Among 10 crystals that contain selenium I want to find one with a lattice thermal conductivity at 300 K of 88.9 W/(m K), within 3.0 W/(m K). The lattice thermal conductivity at 300 K is computed with PET-MAD-S 1.6+D3(BJ) in UPET 0.3.1 for one candidate after another. The table below lists the mean atomic mass of each candidate, which is already known.

| candidate | mean atomic mass (u) |
|---|---|
| CdSe (zinc blende) | 95.69 |
| BSe (P-3m1) | 44.89 |
| Cd3Te2Se (I-4m2) | 111.90 |
| Na4SeS (Pmmn) | 33.83 |
| HfSe2 (CdI2 type) | 112.14 |
| Mg3Te2Se (I-4m2) | 67.85 |
| BeSe (zinc blende) | 43.99 |
| Be2SeS (P-4m2) | 32.26 |
| MoSe2 (P6_3/mmc) | 84.63 |
| TiPtSe2S2 (Cm) | 77.50 |

Earlier results tell me that, for crystals that contain selenium, the lattice thermal conductivity at 300 K mostly goes down when the mean atomic mass goes up. This guides which candidate I try next. For Na4SeS, the first candidate, I find 4.1 W/(m K). Since the value lies below the target, I choose a crystal with a lower mean atomic mass. This is Be2SeS (32.26 u), which gives 89.3 W/(m K). This is close enough to the target of 88.9 W/(m K), so I stop here with this crystal after two runs.